At what strain along [100] under uniaxial stress does SiO2 (rutile) reach a volume per atom of 7.757 Å³, within 0.005 Å³? To find out, I run calculations with PBEsol in Quantum ESPRESSO 7.5. The calculations can be set up at -3, -2, -1 and 0 %, and at no other settings.

I start at 0 %, which gives 7.864 Å³. So far the result is too high. It is known that stretching a crystal usually gives it more volume. That points to -2 % as the next setting, and it gives 7.793 Å³. A linear estimate from the last two points puts the target near -3.0 %. I run at -3 %, the closest setting, and get 7.755 Å³. This meets the target of 7.757 Å³ within the tolerance, which ends the search.